Target: a lattice parameter a of 4.192 Å, within 0.050 Å. Candidates: 14 crystals of the NiAs type. Each is calculated in turn with SevenNet-0 in SevenNet.

The table lists the mean atomic mass of all candidates, known beforehand.

```
candidate	mean atomic mass (u)
CuSe	71.26
PtBi	202.03
NiS	45.38
LaAs	106.92
FePd	81.13
NiTe	93.15
VP	40.96
MoAs	85.44
GeTe	100.11
CdTe	120.00
VS	41.50
TiTe	87.73
FeTe	91.72
MgTe	75.95
```

Among crystals of the NiAs type, those with a higher mean atomic mass mostly have a larger lattice parameter a. The search uses this. First candidate: PtBi, with 4.417 Å. Above the target. A lower mean atomic mass is needed, so CdTe comes next, with 120.00 u. Its result is 4.333 Å. This is too high. The next candidate is LaAs, whose mean atomic mass is lower, at 106.92 u. It gives 4.266 Å. The last two results, joined by a straight line, point to a mean atomic mass of about 92.47 u. NiTe, at 93.15 u, is the closest left. It gives 4.025 Å. A linear estimate from the last two results gives a mean atomic mass of about 102.69 u. The nearest candidate left is GeTe (100.11 u). Result: 4.203 Å. That matches 4.192 Å. Search done after five runs.